Here 8 crystals of space group Cm are screened for a band gap of 2.7 eV, with a tolerance of 0.1 eV, by calculating one candidate after the other with HSEsol in VASP 6.6.1. Before these calculations, all structures had been relaxed with r2SCAN.

For all candidates the mean atomic mass is known in advance, as shown in the following table.

```json
[
  {"candidate": "Zn2CdHg3Te6", "mean atomic mass (u)": 134.21},
  {"candidate": "In2Se2S", "mean atomic mass (u)": 83.93},
  {"candidate": "Ga2Se2S", "mean atomic mass (u)": 65.89},
  {"candidate": "Mg6Te4SeS", "mean atomic mass (u)": 63.94},
  {"candidate": "AlGa2In3Sb6", "mean atomic mass (u)": 103.45},
  {"candidate": "Al2Se2S", "mean atomic mass (u)": 48.79},
  {"candidate": "Ti3N2O3", "mean atomic mass (u)": 27.45},
  {"candidate": "Ta2Nb2CN3", "mean atomic mass (u)": 75.22}
]
```

For crystals of space group Cm, earlier results show that the band gap is mostly smaller where the mean atomic mass is higher, so the search follows that trend.

Ta2Nb2CN3 was calculated first and gives a band gap of 0.0 eV. As the result lies below the target, the search continues with Ti3N2O3, where the mean atomic mass is lower at 27.45 u, and obtains 2.7 eV. This is the one we were after, which ends the search after two runs.